This entry looks for a shear modulus of 91.0 GPa, to within 4.0 GPa, among 13 crystals of space group P-6m2, calculating one candidate at a time with PET-MAD-S 1.6 in UPET 0.3.1.

Known mean nearest-neighbour distances of the candidates, taken from earlier calculations:

| candidate | mean nearest-neighbour distance (Å) |
|---|---|
| TiNbCN | 2.077 |
| Cs4PCl | 3.532 |
| TaNbP2 | 2.536 |
| Ba2Ag2BiSb | 3.111 |
| LiScS2 | 2.523 |
| KSr2AsI2 | 3.309 |
| Ba2Na2CS | 2.828 |
| K2ZnCdSb2 | 3.048 |
| BaAlSi | 2.852 |
| TiNb2MoN4 | 2.163 |
| Ca2Y2Sb2C | 2.768 |
| InPd2Sb | 2.739 |
| Mo2SbP | 2.529 |

Among crystals of space group P-6m2, a larger mean nearest-neighbour distance has mostly gone with a lower shear modulus in earlier results, so the choice is made with that in mind.

A first calculation on BaAlSi returns 40.7 GPa.

Below target, so the next pick is LiScS2, whose mean nearest-neighbour distance, 2.523 Å, is smaller. Result: 20.2 GPa.

The result for LiScS2 moved away from the target, against the rule of thumb, so mean nearest-neighbour distance is not all that counts. The search goes on. With the value too low, TiNbCN comes next for its smaller mean nearest-neighbour distance of 2.077 Å, and it gives 92.4 GPa.

TiNbCN meets the target with 92.4 GPa, after three runs.